The question for NaBr (rock salt) is at which share of Na replaced by Rb its transverse speed of sound reaches 1.735 km/s, within 0.030 km/s. We answer it with PET-OMAD-S calculations in UPET 0.3.1. We cannot choose the setting freely, because runs are possible only at 0, 25, 75 and 100 %.

The first run, at 0 %, gives 1.940 km/s. Since the first run, made at the end of the range, gave a value that was too high, every setting that could lower it lies on the same side. We take 25 % next and find 1.753 km/s. This agrees with the target within the tolerance, which concludes the search.